# Locating the shear strain between [001] and [010] at which Fe3Co4Ni5 (Pmm2) attains a prescribed mean nearest-neighbour distance

The question here is at which shear strain between [001] and [010] the mean nearest-neighbour distance of Fe3Co4Ni5 (Pmm2) reaches 2.4874 Å, within 0.0030 Å, and calculations with EAM in LAMMPS 22 Jul 2025 are used to answer it. The calculations, however, can be carried out only at the settings 0, +1.8, +3.6 and +5.4 %, and the answer must therefore be sought among these values.

We begin at 0 %, where the calculation gives 2.5050 Å.

The search began at an end of the available settings, where the result proved too high. With every remaining option on the opposite side, the natural next step was +3.6 %, and it produced 2.4634 Å.

A straight line through the last two runs reaches the target at about +1.5 %. The nearest available setting is +1.8 %, which gives 2.4859 Å.

The value is within the tolerance, so the search stops at this point.